Here the search is over 12 crystals of space group Cm for a mean nearest-neighbour distance of 2.101 Å, allowing 0.040 Å. The calculations are done one at a time with SevenNet-l3i5 in SevenNet. Here is the mean atomic mass of every candidate, which is already available.

```
candidate     mean atomic mass (u)
B6PN5                         13.8
Mg3ZnS4                       33.3
Ni2Pt7Ir                     167.5
Al2In4As5P                    76.6
GaInN2                        53.1
MgZnCdO3                      41.7
GaInBiP                      106.1
HfCdO3                        67.8
Sc2Zn2AlInO8                  35.0
TaAgW3                       168.1
Zr2Si2SO7                     31.9
TaW3Si5                       97.0
```

To choose the next candidate, it helps that for crystals of space group Cm a higher mean atomic mass has mostly gone with a larger mean nearest-neighbour distance in earlier results.

Starting with B6PN5, the calculated mean nearest-neighbour distance is 1.589 Å. Since the result is too low, I moved to a crystal with a higher mean atomic mass, namely Al2In4As5P (76.6 u), which gives 2.558 Å. Drawing a straight line through the last two points, the target corresponds to a mean atomic mass near 47.0 u. The nearest remaining crystal is MgZnCdO3 (41.7 u), which gives 2.031 Å. Fitting a straight line to the last two results suggests a mean atomic mass of about 46.3 u. Among the remaining candidates, GaInN2 (53.1 u) is nearest, and it gives 2.035 Å. Too low, so the next choice is HfCdO3, whose mean atomic mass is higher at 67.8 u. The result is 2.108 Å. This crystal matches the target within tolerance, which ends the search.